Screening crystals of three elements for a target effective hole mass

Using PBE in VASP 6.6.1, we calculate the effective hole mass of 13 crystals of three elements one by one until we find an effective hole mass of 0.704 mₑ within 0.060 mₑ.

Previous calculations have already given the minimum direct gap of all candidates, summarised below.

| candidate | structure | minimum direct gap (eV) |
|---|---|---|
| NaBiS2 | I4_1/amd | 1.02 |
| TaSbO5 | Pm | 1.73 |
| Na3I2Br | P-3m1 | 3.36 |
| Al5GaAs6 | Pmm2 | 1.41 |
| GaIn2P3 | Cm | 0.66 |
| Sr2ZrO4 | Pbam | 3.54 |
| Hf2Si3C5 | R3m | 0.78 |
| Zn5Te3Se2 | Cm | 0.86 |
| Sc4InN5 | C2/m | 1.36 |
| Na3AsSe4 | P-42_1c | 0.54 |
| SiSnP2 | P3m1 | 1.32 |
| ZrGeO4 | P2_12_12 | 2.87 |
| Si7SnC8 | Cm | 1.66 |

In earlier work on crystals of three elements, crystals with a larger minimum direct gap mostly had a larger effective hole mass. We rely on this trend, within crystals of three elements, to pick the next candidate. For GaIn2P3, the first crystal we calculate, the effective hole mass is 0.155 mₑ. The result is below target, so Si7SnC8, with a larger minimum direct gap of 1.66 eV, is next. It gives 0.684 mₑ. This is the crystal that meets the target of 0.704 mₑ, so the search is complete.